## Data on SiGe (wurtzite): biaxial strain in the (0001) plane and the resulting maximum zone-centre phonon frequency without LO shift

Runs with PBEsol in VASP are used to find the biaxial strain in the (0001) plane at which SiGe (wurtzite) has a maximum zone-centre phonon frequency without LO shift of 405.0 cm⁻¹, to within 0.9 cm⁻¹. Calculations are available only at the following settings: -2.4, -1.6, -0.8 and 0 %.

The first run, at -0.8 %, gives 411.1 cm⁻¹. The value is too high. As a single run gives no direction, a second is made at -2.4 %, giving 422.9 cm⁻¹. On a straight line through the two latest runs, the target falls at about +0.03 %. At 0 %, the nearest setting, the value is 404.4 cm⁻¹. With 404.4 cm⁻¹ at 0 %, the target is reached.